## Finding the biaxial strain in the (001) plane that gives BaWO4 (I4_1/a) the wanted density

Which biaxial strain in the (001) plane gives BaWO4 (I4_1/a) a density of 6.32 g/cm³, within 0.01 g/cm³? Calculations with r2SCAN in VASP will tell us. The runs available to us cover -2.25, -1.5, -0.75 and 0 %, and nothing in between.

At -1.5 %, the first calculation comes out at 6.41 g/cm³. With the value too high, and given that stretching a crystal usually lowers its density, the next setting to try is -0.75 %. It gives 6.37 g/cm³. If the change were linear, the target would be at about +0.19 %. Nearest to that is 0 %, and the run there gives 6.32 g/cm³. So we are within the tolerance of the target and can stop here.